**Finding the biaxial strain in the (001) plane at which NiGe (Pnma) reaches a target density**

The goal is a density of 8.281 g/cm³ for NiGe (Pnma), within 0.010 g/cm³, by adjusting the biaxial strain in the (001) plane. The runs below were done with WC in SIESTA. Of all the settings one might want, only -3, -2, -1 and 0 % can actually be computed.

I started at −2 %, which gives 8.360 g/cm³. The value so far is too high. Since stretching a crystal usually lowers its density, the next setting to try is 0 %, which gives 8.251 g/cm³. From a straight line through the two most recent results, the target should be at about −0.6 %. The run at −1 %, as close as possible to that, gives 8.316 g/cm³. Between the neighbouring settings −1 % and 0 % the result passes through 8.281 g/cm³, but neither run lands within tolerance, so no setting qualifies. The nearest is 0 %, giving 8.251 g/cm³. A linear estimate between the two places the target near −0.5 %.

The full list of runs, in the order they were carried out, is below.

```
strain (%),density (g/cm³)
-2,8.360
0,8.251
-1,8.316
```